Crystals that contain aluminium: selection by minimum direct gap

One of 11 crystals that contain aluminium is to be found whose minimum direct gap is 0.92 eV, to within 0.10 eV. PBEsol calculations in ABINIT 10.8.3 treat one candidate at a time.

The mean nearest-neighbour distance of each candidate is known from earlier calculations and listed below.

| candidate | mean nearest-neighbour distance (Å) |
|---|---|
| BaZrAl2O6 (P4/mmm) | 1.995 |
| Al2InSbP2 (Imm2) | 2.447 |
| GaAlP2 (Pmn2_1) | 2.361 |
| AlInCu2O4 (P2/m) | 1.879 |
| AlGaBN3 (P3m1) | 1.735 |
| ScAl5N6 (P3m1) | 1.911 |
| AlCuSe2 (I-42d) | 2.398 |
| ScAlIn2N4 (Cmmm) | 2.184 |
| AlIn2As2P (I-4m2) | 2.511 |
| YAl5N6 (P4/mmm) | 1.977 |
| Sr2AlSbO6 (Fm-3m) | 2.082 |

Since earlier results for crystals that contain aluminium mostly pair a larger mean nearest-neighbour distance with a smaller minimum direct gap, the search is guided by the mean nearest-neighbour distance. For AlInCu2O4, the first candidate, the minimum direct gap is 1.14 eV. Too high, so next a crystal with a larger mean nearest-neighbour distance: ScAl5N6, at 1.911 Å. It gives 3.03 eV. ScAl5N6 does not follow the guide, as its result moved away from the target. So more than mean nearest-neighbour distance matters, and the search continues. Since the value is too high, the next candidate has a larger mean nearest-neighbour distance: Al2InSbP2, with 2.447 Å. Result: 0.25 eV. A straight line through the last two results puts the target at a mean nearest-neighbour distance of about 2.318 Å. Of those left, GaAlP2 (2.361 Å) is nearest and gives 1.46 eV. The last two results give a linear estimate of about 2.399 Å for the mean nearest-neighbour distance. Among the rest, AlCuSe2 (2.398 Å) is nearest. It gives 0.93 eV. This is the crystal sought, and the search stops here after five runs.